## Finding a crystal with a chosen volume per atom among crystals of three elements

The search covers 12 crystals of three elements. Its aim is a volume per atom of 12.6 Å³, within 1.0 Å³. Each step is one calculation with PBE in the unnamed code. The candidates and their known mean atomic masses are listed below.

| candidate | mean atomic mass (u) |
|---|---|
| BaCd3Se4 (P4/mmm) | 99 |
| ZnBe4Se (Immm) | 30 |
| Cs2Zr2Ru (P-3m1) | 110 |
| Ca4Ge2N (P-3m1) | 46 |
| CuMoH6 (F-43m) | 21 |
| MgGeSb2 (P-4m2) | 85 |
| Ti3WN4 (Pm-3m) | 48 |
| GeSb2Te4 (P6mm) | 118 |
| Al3SiSe (P3m1) | 38 |
| ZnSn3N2 (R-3m) | 75 |
| Sr2Si4Bi (P4/mmm) | 71 |
| ScGa5S (R-3m) | 61 |

Among crystals of three elements, a higher mean atomic mass mostly goes with a larger volume per atom. This rule comes from earlier results. It is used to pick the next candidate.

1. The first candidate is GeSb2Te4. Its volume per atom comes out as 34.4 Å³.
2. The target is lower. Hence Sr2Si4Bi is tried, whose mean atomic mass is lower at 71 u. Its value is 27.7 Å³.
3. The value is too high. The search moves to a lower mean atomic mass. For Al3SiSe, with 38 u, the result is 20.3 Å³.
4. This is above the target. The next candidate should have a lower mean atomic mass. The choice is CuMoH6 (21 u), which gives 7.4 Å³.
5. The linear estimate from the last two results is a mean atomic mass of roughly 28 u. ZnBe4Se, with 30 u, is the closest of those left, and its result is 14.3 Å³.

No match was found. For the wanted crystal, the mean atomic mass should lie between 21 u and 30 u. This follows from the results so far and from the rule that guided the search. No candidate left untried falls between these values. The result nearest to this range was that of ZnBe4Se, at 14.3 Å³.